Which of 12 crystals of four elements has an effective hole mass of 1.36 mₑ, within 0.10 mₑ? This is found by calculations with PBE in CP2K, one candidate at a time. For each candidate, band gap has already been calculated. The results are given in the table.

```
candidate    structure  band gap (eV)
HfGeSn2O8         P2/m          0.977
ZnCdSeS             Cm          0.965
YSc2AlN4          Cccm          0.449
LaYH2O4             Pm          3.985
Ca2TaInO6       P4/mmm          1.236
HfSi2GeO8           P1          3.790
BaTi2SnO6         Pmm2          1.783
LaGa3B4O12         R32          4.189
AlCuW2O8          C2/c          0.922
Sc2GeSe2S2        Imm2          0.591
Cs2Pb2I3Br3       Pmmm          1.367
SiGe2SnO8           Pm          1.063
```

Earlier results for crystals of four elements show that those with a larger band gap mostly have a larger effective hole mass. This is used to guide the choice.

The first choice is ZnCdSeS, with a result of 0.29 mₑ. Too low a value is found. Next comes BaTi2SnO6, whose band gap is larger, at 1.783 eV. The result is 1.39 mₑ. With this crystal, the search is complete after two runs.